# Finding a crystal with a target formation energy among crystals that contain tungsten

The aim is to find, among 14 crystals that contain tungsten, a crystal whose formation energy is 0.12 eV/atom to within 0.03 eV/atom. The formation energy was computed with r2SCAN in the unnamed plane-wave code, one candidate at a time. The following table gives the known mean atomic mass of each candidate.

```
candidate,structure,mean atomic mass (u)
W3Mo,R-3m,161.87
TiAlWC,P-3m1,67.67
TaW3Mo,Fmm2,165.68
Zr2WMoSi4Ge4,Pmc2_1,72.09
TaW2CN2,P-6m2,98.11
TaWC2,Imm2,97.20
Al3W2,I4/mmm,89.73
TiWGeC,R3m,79.09
W3Mo,P4_2/mmc,161.87
NiW,CsCl type,121.27
Ti2W,Cmcm,93.19
WMo,C2/m,139.90
Ni2W,Cmcm,100.41
WMoO6,P4mm,46.97
```

Among crystals that contain tungsten, a higher mean atomic mass mostly goes with a higher formation energy, according to earlier results. This guides which candidate to try next.

The search begins with Zr2WMoSi4Ge4. Its formation energy is -0.19 eV/atom. Since the result is too low, we moved to a higher mean atomic mass and calculated Al3W2 (89.73 u), obtaining 0.07 eV/atom. The linear estimate based on the last two results is a mean atomic mass of about 93.12 u. We therefore calculated Ti2W, whose mean atomic mass of 93.19 u is the closest among those left, and obtained 0.12 eV/atom. With this result, the crystal is identified after three runs.